Using rSCAN in GPAW, we calculate the band gap of 9 crystals of space group Imm2 one by one until one reaches 1.318 eV, within 0.080 eV. All structures were first relaxed with PBEsol. Only then were the listed properties calculated, with a different method.

The following table gives the known mean atomic mass of every candidate.

| candidate | mean atomic mass (u) |
|---|---|
| Al3As2P | 44 |
| SiC | 20 |
| Nb2AsP | 73 |
| In3Sb2As | 110 |
| Al2GaP3 | 36 |
| Ga3As2P | 65 |
| BaSrTi2O6 | 42 |
| In3As2P | 88 |
| Cd2HgSeS2 | 95 |

For crystals of space group Imm2, previous results suggest a simple guide: where the mean atomic mass is higher, the band gap is mostly smaller. The candidates are picked with this in mind. We begin with Nb2AsP. Its band gap comes out as 0.000 eV. The result falls short, and the next choice is Al2GaP3, whose mean atomic mass of 36 u is lower. It yields 1.917 eV. The last two points, on a straight line, reach the target at a mean atomic mass near 48 u. The nearest candidate still untried is Al3As2P (44 u), which gives 1.773 eV. A straight line through the last two results puts the target at a mean atomic mass of about 69 u. Of the candidates left, Ga3As2P comes nearest (65 u), and it gives 1.441 eV. The search stops here without a result. Applied to the results so far, the rule used in this search narrows the mean atomic mass of the wanted crystal to the interval from 65 u to 73 u. No untried candidate lies in that interval. The closest computed value is 1.441 eV, which is that of Ga3As2P.